### Screening crystals of three elements for a wanted value of density

I search 16 crystals of three elements for a density of 4.704 g/cm³, allowing 0.200 g/cm³. One candidate at a time, I compute the density with PET-MAD-S 1.6 in UPET. The table lists the mean atomic mass, which I already have for all candidates.

```
candidate  structure  mean atomic mass (u)
B5SbP4          Imm2                 29.97
TiPtSi          Pnma                 90.34
CsZrBr3     P6_3/mmc                 92.77
Li2Ag3Au3      P-6m2                116.05
Ga3SbAs2       I-4m2                 80.13
ZnPbTe2       I4/mcm                131.94
Ba2MgBr6       P-3m1                 86.49
MoTeO6          Cmcm                 39.94
BaW2S6          C2/m                 77.49
SiSn3O8         P2/m                 42.68
YInN2       I4_1/amd                 57.94
In3Tl5C6          Pm                102.74
Hg2SeS        P6_3mc                128.05
Ba2HfO4       I4/mmm                 73.88
GaInN2          P3m1                 53.14
NbTlSi2       P6_3mc                 88.36
```

In earlier results for crystals of three elements, the density is mostly higher when the mean atomic mass is higher. This tells me which candidate to try. I begin with GaInN2 and get a density of 6.564 g/cm³. To bring the value down I need a lower mean atomic mass, so I calculate B5SbP4 (29.97 u) and find 3.900 g/cm³. A straight line through the last two results puts the target at a mean atomic mass of about 36.96 u. Of the crystals left, MoTeO6 comes nearest (39.94 u), and it gives 4.883 g/cm³. That matches the target of 4.704 g/cm³ within the tolerance, so I stop here.